Calculations with PET-OMAD-S in UPET are used to determine the strain along [001] under uniaxial stress at which the density of AuSn4 (Ccce) equals 9.001 g/cm³, within a tolerance of 0.005 g/cm³. Each run must use one of the following settings: -1.2, 0, +1.2 and +2.4 %.

We begin at -1.2 % and obtain 9.029 g/cm³. The value obtained so far is too high. Since stretching a crystal usually lowers its density, the next run uses +1.2 %, which gives 8.966 g/cm³. A linear estimate from the last two runs places the target near -0.1 %. We therefore run at 0 %, the closest setting available, and obtain 8.998 g/cm³. This result lies within the tolerance of the target, and the search ends here.